We searched 11 films that contain aluminium for a crystal whose ionisation energy equals 5.39 eV to within 0.07 eV, calculating one candidate at a time with HSE03 in VASP. These calculations were performed on structures previously relaxed with r2SCAN. Earlier calculations had given the band gap of every candidate. These values are collected in the following table.

| candidate | crystal structure | film | band gap (eV) |
|---|---|---|---|
| AlGa2B3N6(010) | Cm | 4.3 Å | 1.655 |
| Al2In3As5(11-20) | R3m | 4.2 Å | 2.209 |
| AlSiP3(001) | Pnma | 12.1 Å | 0.829 |
| AlGaIn3P5(11-20) | R3m | 4.0 Å | 2.470 |
| Sc4AlN5(010) | Immm | 6.7 Å | 1.337 |
| Sc3AlN4(010) | C2/m | 4.6 Å | 1.125 |
| Al3GaInP5(11-20) | R3m | 7.8 Å | 1.892 |
| Al2InSb3(010) | Imm2 | 13.3 Å | 1.030 |
| AlP(110) | zinc blende | 17.4 Å | 1.704 |
| Al2Ga3As5(100) | I-4m2 | 8.0 Å | 1.559 |
| AlGaPN(11-20) | P3m1 | 8.7 Å | 1.350 |

Candidates were selected using the trend found earlier for films that contain aluminium: a larger band gap mostly came with a higher ionisation energy.

A first calculation for Al3GaInP5(11-20) yielded an ionisation energy of 5.90 eV.

The next candidate, Al2Ga3As5(100), was chosen for its smaller band gap of 1.559 eV, because the previous value was too high. It gave 5.45 eV.

This matched the target of 5.39 eV within the tolerance, so this crystal was the one being looked for.